### Search over isotropic strain for a target width of the top valence band of BN (wurtzite)

Calculations (PBE, the unnamed code) are used to find at which isotropic strain the width of the top valence band of BN (wurtzite) equals 5.66 eV, to within 0.02 eV. Calculations can be carried out at -3, -2.4, -1.8, -1.2, -0.6 and 0 % and at no other settings.

Starting at 0 %, a value of 5.37 eV is found.
Since the first run, at the outermost setting, came out too low, the search is confined to the settings on one side of it. The next run, at -1.2 %, gave 5.56 eV.
The last two runs, joined by a straight line, put the target near -1.83 %. At -1.8 %, the nearest available setting, 5.66 eV is obtained.
This meets the target: -1.8 %, with 5.66 eV, after three runs.